Matching a wanted volume per atom among crystals of space group P6_3/mmc

This search runs through 12 crystals of space group P6_3/mmc, one LDA calculation in VASP 6.6.1 at a time, until a volume per atom of 17.0 Å³, within 1.0 Å³, turns up.

We already know the mean atomic mass for all candidates. Here are the values.

| candidate | mean atomic mass (u) |
|---|---|
| Nb | 93 |
| LiF | 13 |
| GaSn3 | 106 |
| LaSb | 130 |
| Zn | 65 |
| PbO | 112 |
| PbTe | 167 |
| Cu | 64 |
| Sr2MgAl3 | 47 |
| WS2 | 83 |
| Ti2GeC | 45 |
| YScO3 | 36 |

In earlier results for crystals of space group P6_3/mmc, candidates whose mean atomic mass is higher mostly have a volume per atom that is larger. This guides which one the search tries.

First up is PbO, yielding 19.8 Å³. That is too high, so we pick a crystal with a lower mean atomic mass: GaSn3, with 106 u. It gives 23.8 Å³. The result for GaSn3 moves away from the target, against the rule of thumb, so the mean atomic mass is not all that counts. The search continues. To bring the value down, we try WS2, with a mean atomic mass of 83 u, which is lower. It returns 17.2 Å³. That matches the target of 17.0 Å³, and the search ends after three runs.